Choice of thickness of a film with (010) faces for a target minimum direct gap in ZnCd3Se2S2 (Cm)

I ask at which thickness of a film with (010) faces the minimum direct gap of ZnCd3Se2S2 (Cm) reaches 2.06 eV, within 0.04 eV, and answer it with LDA calculations in CP2K 2026.2. The structures used here had been relaxed beforehand with PBE, not with the method of the calculations themselves. The available settings are limited to 4.2, 6.3, 8.4 and 10.4 Å. No other settings can be run.

At 8.4 Å the result is 1.46 eV. This lies too low, but from one point I cannot tell which way the setting should move. A second run at 10.4 Å gives 1.30 eV. Since the last step led away from the target, the next run is at 6.3 Å, on the other side. It gives 1.56 eV. The last step went the right way but not far enough, so I go on to 4.2 Å. It gives 2.07 eV. This result lies close enough to 2.06 eV, and the search ends after four runs.